The aim was to find the pressure at which the lattice parameter c of NiCuTeSe (R3m) reached 17.262 Å, within 0.040 Å. Calculations with PBEsol in Quantum ESPRESSO were used to answer this. The workflow allowed runs at 0, 4, 8 and 12 GPa and at no other settings.

At 0 GPa, the first run gave 17.774 Å. The run left the value too high. As pressure usually shortens the lattice parameters, the setting was moved to 8 GPa, and the result was 17.244 Å. This was within the tolerance of the target, and the search ended after two runs. An interpolation between the runs placed the exact value of 17.262 Å at about 7.73 GPa.